This exercise looks for a substitution energy of 3.25 eV, within 0.20 eV, among 13 point defects in crystals that contain vanadium. Candidates are run one after the other with HSE06 in the unnamed code.

Earlier calculations give the distance to the site's neighbours for every candidate. These values are collected in the following table.

```
candidate  crystal structure                      defect  mean distance to neighbours (Å)
V5Mo                   P-3m1  Hf-doped, cell of 36 atoms                            2.743
VO2                     Pnma  Cr-doped, cell of 24 atoms                            1.967
Sr3V2O8                 R-3m   P-doped, cell of 52 atoms                            2.228
VIr                   P4/mmm   W-doped, cell of 32 atoms                            2.676
VPt3                  I4/mmm  Au-doped, cell of 32 atoms                            2.793
CaV2O6                  C2/m  Se-doped, cell of 54 atoms                            2.173
LuVO4               I4_1/amd   S-doped, cell of 36 atoms                            2.046
V                        bcc  Bi-doped, cell of 32 atoms                            2.755
V3Ge                   Pm-3n  Sn-doped, cell of 32 atoms                            2.739
V3Sn                   Pm-3n  Ti-doped, cell of 32 atoms                            2.893
VIr3              Cu3Au type  Ti-doped, cell of 32 atoms                            2.709
CaV2O5                  Pmmn   N-doped, cell of 32 atoms                            1.568
V3Ni                   Pm-3n  Ti-doped, cell of 32 atoms                            2.714
```

For point defects in crystals that contain vanadium, earlier results link a larger distance to the site's neighbours to a lower substitution energy in most cases. The choice of candidates follows this rule.

1. The first candidate is Ti-doped V3Ni. Its substitution energy comes out as -0.10 eV.
2. We need a higher value and therefore a smaller distance to the site's neighbours. The next candidate, S-doped LuVO4 (2.046 Å), yields 4.00 eV.
3. Drawing a straight line through the last two results gives a distance to the site's neighbours of about 2.168 Å for the target. Next, then, is Se-doped CaV2O6 (2.173 Å), with 3.27 eV.

This crystal meets the target of 3.25 eV, and the search stops here.